Search over pressure for a wanted change in volume per atom of CoPt2RuSi4 (Pm)

The question addressed is which pressure gives CoPt2RuSi4 (Pm) a change in volume per atom of -0.732 % to within 0.100 %. The answer comes from a series of PBEsol calculations in VASP 6.6.1. The available settings are 1.5, 3, 4.5 and 6 GPa, and runs at any other setting are not possible.

The first run, at 6 GPa, gives -2.706 %. With the starting setting at the edge of what is available and its result below the target, the search can only proceed in one direction. It moves to 3 GPa, where the calculation returns -1.406 %. The linear estimate from the last two runs is about 1.4 GPa. Taking the nearest available setting, 1.5 GPa, the calculation gives -0.710 %. Since the result falls inside the tolerance, the search is complete after three runs.